To find the pressure at which TaNbN2 (P2/m) attains a density of 12.466 g/cm³, within 0.020 g/cm³, we performed a series of LDA calculations with VASP. Since runs are possible only at 0, 3, 6 and 12 GPa, the answer is restricted to these values.

The search started from 0 GPa, which gives a value of 12.091 g/cm³. It is known that pressure raises the density. As the current result was too low, this pointed to 6 GPa as the next setting, and the run there gave 12.289 g/cm³. A straight line through the last two results reaches the target at about 11.4 GPa. The nearest available setting is 12 GPa, which gives 12.475 g/cm³. This is close enough to the target of 12.466 g/cm³ to fall within the tolerance, which ended the search.